## A crystal with a wanted formation energy among crystals that contain barium

We are given 13 crystals that contain barium and need one with a formation energy of -0.540 eV/atom, to within 0.100 eV/atom. Candidates are calculated one by one using PBE in VASP 6.6.1.

Here are the candidates together with their volume per atom, taken from earlier calculations.

| candidate | volume per atom (Å³) |
|---|---|
| BaCaLaAsO6 (F-43m) | 14.8 |
| BaLi2 (P6/mmm) | 37.6 |
| BaSrZr2Se6 (P-6m2) | 28.5 |
| Ba2VRuO6 (P4/mmm) | 12.9 |
| Ba2NiWO6 (Fm-3m) | 13.4 |
| Ba3CdSb2O9 (P-3m1) | 15.1 |
| Ba3Zn3P2TeO14 (P321) | 15.0 |
| Ba3Mn4Ge16 (I4/mmm) | 21.1 |
| BaSrO2 (P4/mmm) | 20.1 |
| BaFe4Cu5Sn4 (I4/mcm) | 17.2 |
| BaNiSnTe4 (I-4) | 32.2 |
| BaSrMgWO6 (F-43m) | 13.3 |
| BaMn6Ni3P5 (P6_3/mmc) | 13.5 |

Since earlier results for crystals that contain barium show that a larger volume per atom mostly comes with a higher formation energy, the volume per atom serves as a guide.

1. Starting with BaCaLaAsO6, the calculation gives a formation energy of -2.436 eV/atom.
2. To bring the value up, the next candidate has a larger volume per atom: BaSrZr2Se6 (28.5 Å³). It returns -1.540 eV/atom.
3. As the value falls short of the target, the next candidate should have a larger volume per atom. This is BaLi2, at 37.6 Å³, which gives 0.052 eV/atom.
4. Drawing a straight line through the last two points suggests a volume per atom of roughly 34.2 Å³. We take BaNiSnTe4, with 32.2 Å³, and obtain -0.509 eV/atom.

Since this crystal meets the target, the search is complete after four runs.